At which biaxial strain in its plane does the electron affinity of InS (single layer) reach 5.18 eV, to within 0.03 eV? We answer this with PBEsol calculations in VASP. The set of possible settings is limited to 0, +1.5, +3 and +6 %.

We start at 0 % and obtain 4.49 eV. Starting from an extreme setting gave a value that is too low. That leaves settings on one side only, and the next run, with +1.5 %, gives 4.65 eV. From the last two runs, a linear estimate places the target at about +6.5 %. At +6 %, the nearest available setting, we obtain 5.16 eV. The result lies within the tolerance, and the search is done after three runs.